We search 14 crystals of four elements for a maximum zone-centre phonon frequency without LO shift of 274 cm⁻¹, within 20 cm⁻¹, calculating one candidate after another with PBE as implemented in CP2K.

Earlier calculations give the volume per atom of each candidate, as listed below.

| candidate | structure | volume per atom (Å³) |
|---|---|---|
| Zr2HfNbS8 | Pmm2 | 20.3 |
| BaSrZr2Te6 | P-6m2 | 35.0 |
| K2TaSbO6 | Fm-3m | 13.2 |
| LiCuHBr | R3m | 17.3 |
| GaBSbAs | R3m | 20.6 |
| YCuSO | Pmm2 | 17.4 |
| AlIn2Sb2As | P3m1 | 32.2 |
| TiSnPb2O6 | Fm-3m | 13.5 |
| AlIn2SbAs2 | P3m1 | 29.9 |
| Sr2VGaO6 | Fm-3m | 11.9 |
| YZnGaO4 | R3m | 12.8 |
| Ba6SnPbO2 | Fm-3m | 34.6 |
| TaNbCN | P4/mmm | 10.9 |
| Y2InPdSi4 | P4/mmm | 18.9 |

Earlier results for crystals of four elements show that those with a larger volume per atom mostly have a lower maximum zone-centre phonon frequency without LO shift, which helps guide the choice here. The search opens with TaNbCN, and its maximum zone-centre phonon frequency without LO shift is 557 cm⁻¹. With the result above the target, we try YCuSO, whose volume per atom of 17.4 Å³ is larger. Its result is 453 cm⁻¹. From a linear estimate based on the last two results, the target lies at a volume per atom of about 28.6 Å³. Among those left, AlIn2SbAs2 is nearest (29.9 Å³) and gives 332 cm⁻¹. That is too high, so we turn to a crystal with a larger volume per atom: Ba6SnPbO2, whose volume per atom is 34.6 Å³. It gives 281 cm⁻¹. This crystal fits the target of 274 cm⁻¹, which ends the search.